There are 10 crystals of two elements to choose from. We want one with a bulk modulus of 63.04 GPa, give or take 4.00 GPa. Each candidate is calculated in turn with AFQMC in the unnamed code with VASP 6.6.1. Earlier calculations supply one number per candidate: its volume per atom. The table gives these numbers.

```
candidate     structure  volume per atom (Å³)
SnC         zinc blende                15.892
MgO           CsCl type                 9.059
K2O        antifluorite                21.617
GaAs        zinc blende                22.588
Li2O       antifluorite                 8.042
SrF2           fluorite                16.159
CdS           rock salt                19.878
InP         zinc blende                25.243
PbS           rock salt                25.880
CdTe        zinc blende                34.331
```

Earlier results for crystals of two elements show a pattern. Those with a larger volume per atom mostly have a lower bulk modulus. This guides the choice of the next candidate.

SnC comes first. It gives 143.52 GPa.

Too high. PbS has a larger volume per atom, namely 25.880 Å³, so it comes next. It gives 61.65 GPa.

That matches the target of 63.04 GPa. The search ends here, after two runs.